This search asks which of 15 crystals of space group Pm reaches a maximum zone-centre phonon frequency without LO shift of 584.2 cm⁻¹, within 20.0 cm⁻¹. We use PBEsol in the unnamed code and calculate one candidate at a time. We begin with what earlier calculations tell us: the bulk modulus of every candidate, shown in the table below.

\begin{tabular}{lr}
\hline
candidate & bulk modulus (GPa) \\
\hline
Ni4Si3Ge & 176 \\
ZrSi7C8 & 205 \\
Zn3CdSO3 & 92 \\
Mg2ZnCdO4 & 119 \\
Al2Ga4SbN5 & 121 \\
AlGaPN & 120 \\
Si7PbC8 & 202 \\
PdPt3TeO3 & 134 \\
Pt4Si3Ge & 186 \\
Cd4Te2SeS & 47 \\
Al2Ga4SbP5 & 77 \\
Al2Ga4SbAs5 & 65 \\
PdPt3TeSe3 & 104 \\
Al2In2BiAs3 & 55 \\
HfTi2WSi4 & 176 \\
\hline
\end{tabular}

Among crystals of space group Pm, earlier results show that the maximum zone-centre phonon frequency without LO shift is mostly higher when the bulk modulus is higher. This guided which candidate we tried.

Our first choice is AlGaPN, with a calculated maximum zone-centre phonon frequency without LO shift of 664.7 cm⁻¹. The result is above the target. Following the rule of thumb, we turn to a lower bulk modulus and try PdPt3TeSe3 (104 GPa), which gives 267.0 cm⁻¹. A straight line through the last two results puts the target at a bulk modulus of about 117 GPa. Of the candidates left, Mg2ZnCdO4 comes nearest, with 119 GPa, and it gives 575.2 cm⁻¹. This crystal is therefore the one we set out to find, with 584.2 cm⁻¹ as the target, and no further candidates needed checking.